## Finding the right share of Sb replaced by As for a chosen lattice parameter b in BiSb3Te5Se (Cm)

The goal is a lattice parameter b of 4.135 Å for BiSb3Te5Se (Cm), give or take 0.010 Å. The question is what share of Sb replaced by As gets there. We use PET-MAD-S 1.6+D3(BJ) calculations in UPET 0.3.1 to find out. Runs were possible at a fixed set of settings only. These were 0, 33.3, 66.7 and 100 %.

We start at 100 %. The result is 4.095 Å.

With 66.7 %, the value is 4.160 Å. This setting comes next because the first run, at one end of the range, gave a value that was too low. Only one side was left to try. The search ends without a match. The target of 4.135 Å lies between the results for 66.7 % and 100 %, two neighbouring settings. Neither result is within the tolerance. The closest is 66.7 %, with 4.160 Å. A straight line between the two results reaches the target at about 80 %.